Finding the biaxial strain in the (111) plane that gives FeNi6Pt (Fm-3m) the wanted volume per atom

We seek the biaxial strain in the (111) plane at which FeNi6Pt (Fm-3m) attains a volume per atom of 12.037 Å³ to within 0.030 Å³, determining it through PBE calculations in VASP. Only the settings -2, -1, 0, +1 and +2 % are accessible to the calculations, which restricts the comparison to these points.

The first run, at 0 %, gives 11.700 Å³.

The result so far was too low, and since stretching a crystal usually gives it more volume, the next run used +2 %, which gave 12.019 Å³. The result is therefore close enough to the target, and the search concluded after two runs.